Among 10 crystals of space group P-43m that contain sulfur, we look for one with a lattice parameter a of 5.528 Å, to within 0.040 Å. Calculations use PBE in the unnamed code, one candidate per run. The mean atomic masses of all candidates are available beforehand and listed here:

| candidate | mean atomic mass (u) |
|---|---|
| Zn4Te3S | 84.5 |
| Y4Sb2S3 | 77.3 |
| NbCu3S4 | 51.5 |
| Cu4SO | 50.4 |
| Zn4TeS3 | 60.7 |
| Be4Se3S | 38.1 |
| TaCu3S4 | 62.5 |
| Ag4SO | 79.9 |
| Be4SeS3 | 26.4 |
| VCu3S4 | 46.2 |

The choice is guided by earlier results for crystals of space group P-43m that contain sulfur, where a higher mean atomic mass mostly went along with a larger lattice parameter a.

1. The calculation for Y4Sb2S3, our first candidate, gives a lattice parameter a of 6.746 Å.
2. The last value is too high. A lower mean atomic mass points to VCu3S4, at 46.2 u, which gives 5.433 Å.
3. A straight line through the last two results puts the target at a mean atomic mass of about 48.5 u. Of the remaining candidates, Cu4SO comes closest, with 50.4 u, and gives 4.613 Å.
4. This step, to Cu4SO, went against the expected trend and away from the target. So the mean atomic mass is only part of the picture, and the search continues. Because the result is too low, TaCu3S4 is calculated next. Its mean atomic mass of 62.5 u is higher, and it yields 5.553 Å.

This crystal meets the target, and the search ends after four runs.